Screening crystals that contain chlorine for a crystal with a given minimum direct gap

The question here is which of 12 crystals that contain chlorine has a minimum direct gap of 7.23 eV, within 0.20 eV. The minimum direct gap is calculated with G0W0@PBE in ABINIT 10.8.3, one candidate at a time. Before these calculations, all structures were relaxed with PBE. The candidates and their known mean atomic mass are these:

```
candidate,mean atomic mass (u)
In2BrCl (P4/mmm),86
CsGeCl3 (R3m),62
PbBrCl (P4/nmm),108
Ag3BrCl2 (P-6m2),79
RbCl (rock salt),60
CaCl2 (fluorite),37
KClO3 (R3m),25
TlClO4 (F-43m),51
Na2CuBr2Cl (P3m1),51
K2BrCl (P4/mmm),48
CsCaCl3 (cubic perovskite),56
KCl (P6_3/mmc),37
```

Earlier results for crystals that contain chlorine show that those with a higher mean atomic mass mostly have a smaller minimum direct gap. This guides the choice of the next candidate.

The first candidate is CsGeCl3, and its minimum direct gap comes out as 3.76 eV. This is too low, so we turn to a crystal with a lower mean atomic mass: KCl, with 37 u. It gives 7.81 eV. Being above the target, this points to a higher mean atomic mass, so we try K2BrCl at 48 u. It yields 7.26 eV. This is the crystal that was sought, so the search ends here.